Finding the biaxial strain in the (001) plane that gives HfTiSi2 (Pmc2_1) its target mean nearest-neighbour distance

This part of the work searches over biaxial strain in the (001) plane for HfTiSi2 (Pmc2_1) until its mean nearest-neighbour distance matches 2.552 Å to within 0.002 Å, using PBE calculations in Quantum ESPRESSO 7.5. For now, the set of settings we can run is limited to -1, 0, +1 and +2 %.

The first run, at −1 %, gives 2.523 Å.

So far the result is too low. Since stretching a crystal usually moves its atoms apart, we moved to +1 % next, and that gave 2.553 Å.

This meets the target of 2.552 Å within the tolerance, and the search is finished.

Between the runs, the value would hit exactly 2.552 Å at roughly +0.93 %, going by interpolation.